## Minimum direct gap across crystals of three elements: search for a target value

This search goes through 12 crystals of three elements, calculating the minimum direct gap of each in turn with r2SCANh in VASP 6.6.1, until one reaches 1.6 eV within 0.2 eV. All crystal structures had been relaxed with HSE06 before these calculations.

The table below lists the mean atomic mass of each candidate, which is already known.

| candidate | mean atomic mass (u) |
|---|---|
| Si3Sn3N8 (Pm) | 39.46 |
| MgBe2P2 (P-3m1) | 20.86 |
| LiVO3 (R-3) | 21.18 |
| KNbO3 (P4mm) | 36.00 |
| ScAuO2 (R-3m) | 68.48 |
| Pb2Bi2O7 (Fd-3m) | 85.85 |
| MgBe2N2 (P-3m1) | 14.07 |
| Ge2Bi2O7 (Fd-3m) | 61.38 |
| ScAuTe2 (R-3m) | 124.28 |
| ScAuSe2 (R-3m) | 99.97 |
| Ba2SnO4 (I4/mmm) | 65.34 |
| BaSnF6 (R-3m) | 46.25 |

Earlier results for crystals of three elements show that those with a higher mean atomic mass mostly have a smaller minimum direct gap. This guides the choice.

For Si3Sn3N8, the first candidate, the minimum direct gap is 2.9 eV.

With the value too high, Ba2SnO4 is tried next for its higher mean atomic mass of 65.34 u. Result: 4.7 eV.

The result for Ba2SnO4 moved away from the target, against the rule of thumb, so mean atomic mass is not all that counts. The search goes on. With the value too high, ScAuTe2 is tried next for its higher mean atomic mass of 124.28 u. Result: 1.6 eV.

With a result matching 1.6 eV, this crystal is the one looked for. It took three runs.